We look for the share of Pt replaced by Ru that brings the entropy at 298 K of Pt (fcc) to 33.9 J/(K·mol of atoms), allowing a tolerance of 0.5 J/(K·mol of atoms). The calculations use PET-OMAD-S in UPET. Calculations are available only at 0, 25, 50, 75 and 100 %, so the answer has to be one of these settings.

We begin at 75 % and obtain 31.5 J/(K·mol of atoms). The result lies below the target, and the direction is not yet known, so we add a run at 50 %. It gives 33.8 J/(K·mol of atoms). Since this is within the tolerance of the target value, the search is complete after two runs.